Calculations with PBEsol in CP2K determine the biaxial strain in its plane at which the work function of ZrSnSe4 (single layer) comes to 6.099 eV, within 0.010 eV. Calculations are available only at -1.5, -0.75, 0, +0.75 and +1.5 %.

A first run at 0 % yields 5.967 eV.

Too low, with no direction known from one run. A second run at +1.5 % gives 6.099 eV. This meets the target within the tolerance, and no further runs are needed.